This section identifies which of 13 crystals of space group Cm that contain nitrogen has a longitudinal speed of sound of 7.724 km/s, within 0.090 km/s. The longitudinal speed of sound is calculated for one candidate at a time with PBEsol in the unnamed plane-wave code. The table below lists the volume per atom of each candidate, taken from earlier calculations.

```
candidate    volume per atom (Å³)
B2PN                        8.527
Ga3InN4                    12.347
Sc3Ga2InN6                 10.796
TaW2CN2                    10.310
YSc4InN6                   11.929
HfTiPb2N4                  16.612
Sc3AlGaInN6                10.648
Y2ScInN4                   13.130
Sc2GaIn2N5                 11.399
ScAl2In3N6                 13.453
Sc2AlIn2N5                 11.180
Y2ScAlN4                   12.312
Sc3AlBN5                   10.326
```

Earlier results for crystals of space group Cm that contain nitrogen show that those with a larger volume per atom mostly have a lower longitudinal speed of sound. This trend guides the choice of candidates.

The first candidate is YSc4InN6, with a longitudinal speed of sound of 8.272 km/s.

A result above the target calls for a crystal with a larger volume per atom. The next candidate, Ga3InN4 (12.347 Å³), gives 6.697 km/s.

This is too low, so a crystal with a smaller volume per atom is taken next: Y2ScAlN4, whose volume per atom is 12.312 Å³. It gives 7.737 km/s.

With its result inside the tolerance, this crystal is the one sought, and no further candidates are examined.